**Finding the biaxial strain in the (11-20) plane at which In2O3 (R-3c) reaches a set density**

This search finds the biaxial strain in the (11-20) plane that gives In2O3 (R-3c) a density of 7.217 g/cm³, within 0.010 g/cm³. Each run is a PBEsol calculation in VASP 6.6.1. No setting other than -1, 0, +1 and +2 % can be run.

At +2 %, the first run yields 7.063 g/cm³.
The current value is too low, and stretching a crystal usually lowers its density. This points to +1 % as the next setting. It gives 7.135 g/cm³.
Drawing a straight line through the last two points puts the target near -0.1 %. At 0 %, the nearest available setting, the value is 7.210 g/cm³.
That result meets the target of 7.217 g/cm³ within the tolerance. The search stops after three runs.